I want to find the strain along [1-100] under uniaxial stress at which the minimum direct gap of W4SeS7 (P3m1) reaches 1.29 eV, within 0.01 eV, using PBE+D3(BJ) calculations in GPAW 26.7.0. My runs have to be done at one of 0, +0.8, +1.6 and +2.4 %.

First setting tried: 0 %. Result: 1.38 eV. My starting point was already at the end of the range, and the result there was too high. That leaves only one direction to go, so the next run was +0.8 %, which gave 1.33 eV.

By a straight line through the last two results, the target lies at about +1.44 %. I ran the nearest setting, +1.6 %, and got 1.29 eV. Good enough: the result is within tolerance, and I made three runs in total.